### A search over the biaxial strain in the (0001) plane for the maximum zone-centre phonon frequency without LO shift of AlInAsP (R3m)

Using PBEsol as run in VASP 6.6.1, calculations are performed for AlInAsP (R3m) at several values of the biaxial strain in the (0001) plane until its maximum zone-centre phonon frequency without LO shift lies within 2 cm⁻¹ of 377 cm⁻¹. Only the settings -2, -1, 0, +1 and +2 % are available for the runs.

The initial run is made at -2 % and gives 400 cm⁻¹.

With the first run at an extreme setting and its value too high, all remaining choices lay on one side. Of these, 0 % was taken next. Its result was 377 cm⁻¹. With this result the target of 377 cm⁻¹ is met within the tolerance, and the search ends.